This search asks which biaxial strain in the (110) plane gives SnO2 (rutile) a volume per atom of 12.28 Å³, to within 0.02 Å³. Each step is an r2SCAN calculation in VASP. Each candidate setting must come from this list: -0.75, 0, +0.75 and +1.5 %.

A first calculation at 0 % yields 12.14 Å³. The current value is too low. It is known that stretching a crystal usually gives it more volume, so the search shifts to +0.75 % and finds 12.29 Å³. The value falls inside the tolerance around the target, which ends the search after two runs. Interpolating between the runs, exactly 12.28 Å³ would fall at about +0.700 %.